Among 8 crystals of space group P3m1, a crystal is sought whose maximum zone-centre phonon frequency without LO shift lies within 20.00 cm⁻¹ of 163.68 cm⁻¹. The maximum zone-centre phonon frequency without LO shift is obtained candidate by candidate from PBE calculations in VASP.

The volume per atom of each candidate is known from earlier calculations and is listed below.

```
candidate   volume per atom (Å³)
CdGeBiN                   24.256
CdGeAsN                   20.204
MgZnSeS                   23.383
CdGeSbN                   22.915
CuAgBr2                   26.978
Al3Ga2InN6                11.861
HfTaC                     15.032
HfSi5C6                   11.373
```

Earlier results for crystals of space group P3m1 show that those with a larger volume per atom mostly have a lower maximum zone-centre phonon frequency without LO shift, and this guides the choice of candidates. The first candidate is Al3Ga2InN6, whose maximum zone-centre phonon frequency without LO shift comes out as 797.12 cm⁻¹. The last result is too high, so a crystal with a larger volume per atom was taken next: CuAgBr2, with a volume per atom of 26.978 Å³. It gave 156.42 cm⁻¹. The result matches the target of 163.68 cm⁻¹, so this is the crystal that was looked for.